The question is which of 13 crystals that contain vanadium reaches a formation energy of -0.8215 eV/atom to within 0.0900 eV/atom. Candidates are calculated one after another with PBEsol in VASP. For each candidate, the mean nearest-neighbour distance is already available from previous calculations, as follows.

| candidate | structure | mean nearest-neighbour distance (Å) |
|---|---|---|
| HfTiV2C2N2 | P4/mmm | 2.06 |
| La2VCoO6 | P4/mmm | 2.06 |
| V10Si3Pb3 | P-62m | 2.44 |
| Ta2NbV3N6 | P31m | 1.89 |
| HfVCoSi2 | I-4m2 | 2.42 |
| VGaO3 | R32 | 1.95 |
| VRuN2 | P-6 | 1.96 |
| V2W2CN3 | Pmm2 | 2.11 |
| V5In | Cmmm | 2.49 |
| VCo3 | I4/mmm | 2.46 |
| TaVWP3 | Cm | 2.41 |
| TaNbV4N6 | Amm2 | 2.07 |
| Ta3VB4 | Cm | 2.10 |

Among crystals that contain vanadium, earlier calculations indicate that a larger mean nearest-neighbour distance usually goes with a higher formation energy, and the search is guided accordingly.

The first candidate is VGaO3, and its formation energy comes out at -2.1037 eV/atom. This is too low, so a crystal with a larger mean nearest-neighbour distance is taken next: TaVWP3, with 2.41 Å. It gives -0.8049 eV/atom. This crystal meets the target of -0.8215 eV/atom, which concludes the search after two runs.